Matching of a target transverse speed of sound within a set of crystals that contain tellurium

The task is to identify which of 11 crystals that contain tellurium has a transverse speed of sound of 1.35 km/s within 0.03 km/s. Candidates are calculated one after another with PBEsol, using VASP.

Known values of the mean atomic mass are collected for every candidate in the table below.

```
candidate           mean atomic mass (u)
CaSnTe2 (P4/mmm)                   103.5
NbAg3TeS3 (R3m)                     80.0
Hg2TeS (I-42d)                     140.2
Mg6WTeO12 (R-3)                     32.5
In2CuAsTe2 (I-4m2)                 103.9
InTe (I4/mcm)                      121.2
ZnCd3Te4 (P-4m2)                   114.1
Tl2HgSiTe4 (I-42m)                 143.5
Tl2CdTe4 (I-4)                     147.4
GaInTe5 (I-4)                      117.5
MgZn2Te3 (I-4m2)                    89.6
```

In earlier results for crystals that contain tellurium, the mean atomic mass and the transverse speed of sound mostly change in opposite directions. This relation, limited to crystals that contain tellurium, served as a guide in the search. Starting with Mg6WTeO12, a value of 3.73 km/s is obtained. Since the value is too high, the search moves to a higher mean atomic mass. For Tl2CdTe4, with 147.4 u, 1.34 km/s is obtained. The search ends with Tl2CdTe4, for which 1.34 km/s is obtained, meeting the target of 1.35 km/s.